## Finding a specified elastic constant C12 among crystals that contain sulfur

Aim of this experiment: find, among 13 crystals that contain sulfur, one with an elastic constant C12 of 85 GPa (tolerance 2 GPa). Method: MACE-MPA-0 in MACE 0.3.16, one candidate after the other. The table below lists the mean nearest-neighbour distance of each candidate, known from earlier calculations.

| candidate | structure | mean nearest-neighbour distance (Å) |
|---|---|---|
| CaSnSO2 | P4/mmm | 2.310 |
| Fe2HgS4 | spinel | 2.337 |
| Mg8TeSe3S4 | P3m1 | 2.529 |
| ScGaAg2S4 | I-42m | 2.400 |
| CsPt2S3 | R-3m | 2.553 |
| Pb3Te2S | I4/mmm | 3.095 |
| ZnSiCS | P3m1 | 2.058 |
| Mn2Hg2SeS3 | R3m | 2.483 |
| Pt3SnPbTeS | R3m | 2.521 |
| Sn3PbS4 | R-3m | 2.936 |
| MgBe3Te2S2 | R3m | 2.331 |
| Ba2TiMoS6 | P-3m1 | 2.634 |
| Mg4TeSe2S | P3m1 | 2.593 |

Previous results for crystals that contain sulfur suggest a rule we can use here: a larger mean nearest-neighbour distance mostly comes with a lower elastic constant C12. We pick candidates accordingly.

The first calculation, for Ba2TiMoS6, gives 36 GPa.

The value falls short of the target. A candidate with a smaller mean nearest-neighbour distance is CaSnSO2 (2.310 Å), and its result is 85 GPa.

Hence this crystal is the one we set out to find, and the search ends.